The question here: at what biaxial strain in the (001) plane does the mean nearest-neighbour distance of In2CdSnSb4 (Cm) reach 2.8151 Å, within 0.0010 Å? We answer it with PBEsol calculations in VASP. Only the settings -0.75, 0, +0.75 and +1.5 % can actually be computed here.

The first run, at 0 %, gives 2.8018 Å. So far the result is too low. We know that stretching a crystal usually moves its atoms apart. That points us to +0.75 %, and this run gives 2.8086 Å. A straight line through the last two runs reaches the target at about +1.47 %. The nearest available setting is +1.5 %, and it gives 2.8145 Å. This is within the tolerance, and no further runs are needed.